Search among crystals of three elements for a given bulk modulus

Among 14 crystals of three elements, the search looks for a bulk modulus of 243.74 GPa, within 7.00 GPa. Each candidate is calculated in turn with GFN1-xTB in tblite 0.8.0.

For each candidate, the volume per atom from earlier calculations is as follows.

| candidate | volume per atom (Å³) |
|---|---|
| Ge4Sn5Pb (R3m) | 30.59 |
| Si2PbN4 (I-42d) | 12.54 |
| Si8Ge3Sn (Cm) | 23.25 |
| In2AsP (P-4m2) | 27.24 |
| In6AsP5 (R3) | 26.85 |
| Al2GaAs3 (I-4m2) | 22.44 |
| TiV2C3 (Immm) | 8.87 |
| ScGa5N6 (Cm) | 12.34 |
| Si4Ge3C (P-43m) | 19.48 |
| Al5AsP4 (Imm2) | 21.45 |
| W2Se3S (P-3m1) | 18.33 |
| Al5Ga2As7 (C2) | 22.32 |
| Ti3CN2 (P-3m1) | 9.43 |
| Si5SnC6 (C2) | 11.54 |

Earlier results for crystals of three elements show that those with a larger volume per atom mostly have a lower bulk modulus. This guides the choice here.

Calculated first, In6AsP5 has a bulk modulus of 64.93 GPa.

That is too low, so a crystal with a smaller volume per atom is next: TiV2C3, at 8.87 Å³. It gives 239.28 GPa.

That matches the target of 243.74 GPa, so this is the crystal sought. The search ends after two runs.